The question is which of 11 films that contain chlorine reaches an ionisation energy of 6.355 eV, within 0.040 eV. Each candidate is calculated in turn, with HSE06 in VASP. These calculations start from structures relaxed with another method, PBE. For each candidate, earlier calculations provide the band gap. These values are listed below.

```
candidate,crystal structure,film,band gap (eV)
GaCuPCl(11-20),R3m,7.7 Å,2.9
Na3BrCl2(11-20),P-6m2,6.0 Å,5.1
Na5Br4Cl(100),I4/mmm,8.4 Å,4.8
AgCl(001),rock salt,16.8 Å,2.5
CuCl(11-20),wurtzite,7.7 Å,3.1
Sr3H4Cl2(111),–,"10 Å, Cl at the surface",3.1
Sr4N2ClF(11-20),–,"8 Å, Cl at the surface",1.4
Pb2ClOF(110),Cmme,10.6 Å,3.7
Na2ClF(110),P4/mmm,13.3 Å,6.7
Na3I2Cl(11-20),P-3m1,6.6 Å,4.1
NaAgBrCl(11-20),R3m,8.3 Å,3.8
```

For films that contain chlorine, earlier results link band gap and ionisation energy. A larger band gap mostly comes with a higher ionisation energy. The choice below follows this.

First candidate: NaAgBrCl(11-20). Its ionisation energy comes out at 6.671 eV.

The result is too high. Next is a crystal with a smaller band gap: Pb2ClOF(110), with 3.7 eV. It gives 6.354 eV.

It meets the target of 6.355 eV within the tolerance. The search stops after two runs.